This entry searches 14 films that contain sulfur for an electron affinity of 4.318 eV within 0.090 eV. Each candidate is calculated in turn with WC in SIESTA. The geometries were relaxed with PBEsol prior to these calculations. The following values of band gap come from earlier calculations on the candidates.

```
candidate	crystal structure	film	band gap (eV)
ZrHgS3(11-20)	R-3c	9.9 Å	1.059
Ga4Se5S(010)	–	12 Å, S at the surface	1.308
Na2SO4(001)	Fddd	9.3 Å	5.020
Pb2SeS(11-20)	R-3m	8.5 Å	1.146
PbS(001)	rock salt	11.8 Å	1.205
TiCu4S4(001)	I-42m	5.2 Å	0.733
CdSbS2Br(010)	C2/m	3.9 Å	2.468
PdSeS(100)	Pca2_1	5.8 Å	0.720
Zr3S2O4(001)	–	8 Å, S at the surface	1.392
ZnCd3Se3S(010)	Cm	10.4 Å	1.721
ZnCd2SeS2(100)	Imm2	6.1 Å	2.061
KBiS2(11-20)	–	10 Å, K at the surface	1.174
Y10S2O13(100)	–	11 Å, S at the surface	2.173
AgAuS(100)	Cmcm	4.5 Å	2.315
```

In earlier results for films that contain sulfur, those whose band gap is larger mostly have a smaller electron affinity. The selection follows this rule, restricted to films that contain sulfur. PbS(001) comes first and gives 3.182 eV. The next candidate, PdSeS(100), has a smaller band gap of 0.720 eV and gives 4.734 eV. A linear estimate through the last two points gives a band gap of about 0.850 eV, so TiCu4S4(001), at 0.733 eV, is next. It yields 4.332 eV. This crystal is the one that was looked for. No further candidates are checked.